This memo sets out a search for the biaxial strain in the (0001) plane giving NbMnAs2 (P-3m1) a maximum atomic spin moment of 2.30 μB within 0.01 μB, using PBEsol calculations in GPAW 26.7.0. Only the settings -2, -1, 0, +1 and +2 % are available for calculation.

The initial run was made at -2 % and gave 2.12 μB.
The first result, taken at the end of the range, falls short of the target. That leaves settings on one side only, and 0 % is tried next, giving 2.19 μB.
A straight line through the last two runs reaches the target at about +3.1 %. The nearest available setting is +2 %, which gives 2.30 μB.
This meets the target of 2.30 μB within tolerance. The search is complete after three runs.